**Target band gap for ScGaO3 (R3c), varying the strain along [0001] under uniaxial stress**

For ScGaO3 (R3c), the strain along [0001] under uniaxial stress is varied until the band gap is 4.052 eV within 0.004 eV. Each run is a PBE calculation in ABINIT. Structures were relaxed beforehand with PBEsol. Runs are possible only at -3, -2, -1 and 0 %.

First run at 0 % gives 3.954 eV. First run at an end of the range: too low. Remaining settings all lie on one side, and -1 % is next, with 4.002 eV. A linear estimate from the last two runs points to about -2.0 %. The closest available setting, -2 %, gives 4.044 eV. The last change moved toward the target without reaching it, so -3 % is next and gives 4.054 eV. This is within the tolerance, so the search ends. Exactly 4.052 eV would need about -2.80 %, interpolated between the runs.